Share of W replaced by Mo at which WO3 (P6/mmm) attains the wanted Young's modulus

The share of W replaced by Mo at which the Young's modulus of WO3 (P6/mmm) reaches 285 GPa within 1 GPa is sought. It is determined by r2SCAN calculations with the unnamed code. Runs are restricted to 0, 33.3, 66.7 and 100 %, and no other settings can be used.

At 100 %, a value of 277 GPa is obtained. The opening run at the outermost setting gave too low a value. The search was accordingly continued on the only side left, with 33.3 %, for which 295 GPa was obtained. A linear estimate from the last two runs puts the target near 70 %. At 66.7 %, the closest setting available, 286 GPa is obtained. This is within the tolerance, and the search ends.